We have 11 crystals that contain lanthanum and want the one whose longitudinal speed of sound is 6.83 km/s, within 0.10 km/s. Each candidate gets its own PET-OMAD-S calculation in UPET 0.3.1, one after another. To start with, this is the mean nearest-neighbour distance of each candidate from earlier calculations:

| candidate | mean nearest-neighbour distance (Å) |
|---|---|
| LaAuSb2 (P4/nmm) | 3.0341 |
| LaScAs2 (P4/mmm) | 2.9130 |
| La4PTe3 (Pm-3m) | 3.1465 |
| La3Ge2N3O4 (Immm) | 2.1062 |
| La3SeS2 (Immm) | 2.9026 |
| CaLa (P4/mmm) | 3.5984 |
| La2Pd3Pt3 (P-4m2) | 2.9256 |
| LiLaSi (P6_3/mmc) | 2.8202 |
| LaCu (CsCl type) | 3.0981 |
| La3Ge2N3O4 (I-4m2) | 2.1052 |
| La2ZnNiSe6 (R-3) | 2.5526 |

We lean on earlier results for crystals that contain lanthanum here, which show that those with a larger mean nearest-neighbour distance mostly have a lower longitudinal speed of sound.

1. Beginning with LaAuSb2, we get a longitudinal speed of sound of 3.38 km/s.
2. The value is too low. The next choice is therefore La3Ge2N3O4 (I-4m2), which has a smaller mean nearest-neighbour distance of 2.1052 Å, and its result is 6.83 km/s.

That settles it: this crystal is the one we were looking for.